### LiFePO4 (R-3): setting the volume per atom by changing the biaxial strain in the (0001) plane

This search looks for the biaxial strain in the (0001) plane at which the volume per atom of LiFePO4 (R-3) comes to 12.47 Å³, within 0.04 Å³. Each run uses PBE in VASP 6.6.1. Only the values 0, +1.5, +3 and +4.5 % can be sampled in the calculations.

A first run at 0 % yields 11.72 Å³. The value so far is too low. We know that stretching a crystal usually gives it more volume. The next run therefore used +3 %. It gave 12.20 Å³.

A linear estimate from the last two runs puts the target near +4.7 %. The closest setting is +4.5 %. It gives 12.46 Å³. The result is within the tolerance, so the search stops. In total we made three runs.